For Al2In3As4P (Cm), a formation energy of -0.4183 eV/atom is wanted, within 0.0040 eV/atom. The share of In replaced by Ga that gives it is found from PBE calculations in Quantum ESPRESSO. Runs are possible only at 0, 33.3, 66.7 and 100 %.

The first run is made at 33.3 %. It gives -0.3560 eV/atom. This result is too high. To find the direction, a second run is needed. At 100 %, it gives -0.4168 eV/atom. The result is close enough to -0.4183 eV/atom, and the search is complete.